Which of 12 crystals that contain silicon has a refractive index of 3.24, within 0.04? To answer this, the refractive index is computed with PBEsol, using VASP 6.6.1, for one candidate at a time.

The table below lists the band gap of each candidate, taken from earlier calculations.

| candidate | structure | band gap (eV) |
|---|---|---|
| Mg3ZnSiGeO8 | P3m1 | 3.31 |
| Lu2TaNbSi4O16 | P-4m2 | 2.84 |
| SiCO4 | F-43m | 5.85 |
| Zr3SiO8 | P-43m | 3.93 |
| ZrSiGeSnO8 | I-4m2 | 2.88 |
| Si2GeN4 | spinel | 3.15 |
| BeSiN2 | I-42d | 3.41 |
| Si5SnC6 | P31m | 2.30 |
| MgSiO3 | R-3 | 6.02 |
| ZrSi4C5 | I-4 | 1.75 |
| ZnSiN2 | Pna2_1 | 3.40 |
| SiGe3O8 | Cmmm | 2.23 |

For crystals that contain silicon, earlier results show a general trend: where the band gap is larger, the refractive index is mostly lower. This trend guides the choice.

1. The first calculation is made for ZnSiN2 and yields 2.27.
2. Since the result is below the target, a crystal with a smaller band gap is chosen next. This is ZrSi4C5, whose band gap is 1.75 eV, and its result is 3.22.

Since this result is within the tolerance of the target value, the search among the candidates is complete.